Matching a wanted effective electron mass within a set of crystals of three elements

We search among 11 crystals of three elements for one with an effective electron mass of 0.81 mₑ. A difference of 0.07 mₑ is allowed. Each candidate is calculated in turn with PBE in SIESTA. We did not relax the structures again. They had been relaxed with PBEsol before.

The band gap of every candidate is known from earlier calculations. Here they are.

| candidate | structure | band gap (eV) |
|---|---|---|
| Cd5Te4Se | R3m | 0.586 |
| ScInO3 | R32 | 2.928 |
| YNbO4 | P2/c | 3.337 |
| Hf3Ge3N8 | P-6 | 1.561 |
| ScAlN2 | R3m | 3.010 |
| Lu3AlO6 | Pm | 2.095 |
| Si7GeC8 | P3m1 | 1.956 |
| Pb6SeS5 | P-6m2 | 1.283 |
| ScPtSb | half-Heusler | 0.693 |
| Ge3Sn3N8 | Pm | 0.838 |
| Y4InN5 | R-3m | 0.681 |

We choose the next candidate with a rule from earlier results. For crystals of three elements, the effective electron mass is mostly larger when the band gap is larger. The search begins with Y4InN5, which gives 0.31 mₑ. The value is below the target. Next comes Hf3Ge3N8, whose band gap is larger at 1.561 eV. The result is 0.33 mₑ. The result is too low. A crystal with a larger band gap should help. We choose ScInO3, at 2.928 eV, and get 0.35 mₑ. This lies below the target. So we move to a larger band gap. YNbO4 has 3.337 eV and gives 1.87 mₑ. The straight line through the last two results reaches the target at a band gap of about 3.052 eV, and ScAlN2 (3.010 eV) is closest among those left. It gives 1.81 mₑ. This search finds no crystal. The results so far suggest a band gap between 2.928 eV and 3.010 eV. The rule of the search suggests the same. But no candidate left to try lies in that range. Of all results, ScInO3 came closest, at 0.35 mₑ.